Among 10 crystals that contain sulfur, the aim was to find one with a minimum direct gap of 1.545 eV, within 0.100 eV. Each candidate was calculated separately with r2SCAN in the unnamed code. For the geometry, structures that had previously been relaxed with PBE were used. For all candidates, the mean atomic mass was already available, as shown in the table.

```
candidate   structure  mean atomic mass (u)
Pb4Te2SeS        Pmm2                   149
RbKLa2S4         C2/m                    66
RbKLu2S4         C2/m                    75
Al2S3            P6_1                    30
Zr3HfS8         I-42m                    59
ZnCd3Se2S2         Cm                    78
CdS          wurtzite                    72
Cd3Hg2SeS4        R3m                    95
Zr2PtSnS8        C2/m                    63
LuAgSO          I-4m2                    83
```

For crystals that contain sulfur, earlier results had shown that a higher mean atomic mass mostly went with a smaller minimum direct gap. The next candidate was chosen with this in mind.

I started with Cd3Hg2SeS4, which gave 0.383 eV. Because the result was too low, the search turned to a lower mean atomic mass. Zr2PtSnS8, with a mean atomic mass of 63 u, gave 0.935 eV. The value was too low. The next candidate therefore had a lower mean atomic mass: Zr3HfS8, with 59 u, which gave 1.461 eV. This crystal was therefore the one sought, found after three runs.